The pressure is sought at which the change in volume per atom of NaCoO2 (R-3m) comes to −6.180 %, to within 0.400 %. Runs use PBE with SIESTA. The answer is limited to the computed settings, which are 5, 10, 15 and 20 GPa.

A first calculation at 15 GPa yields −8.671 %. The value lies below the target, and a probe at 20 GPa follows to find the direction. It returns −10.786 %. A linear estimate through the last two points gives about 9.1 GPa, so the next run is at 10 GPa. It yields −6.199 %. This value is close enough to −6.180 %, so no further runs are needed. Total: three runs.

The table below gives every run in the order it was made.

| pressure (GPa) | change in volume (%) |
|---|---|
| 15 | −8.671 |
| 20 | −10.786 |
| 10 | −6.199 |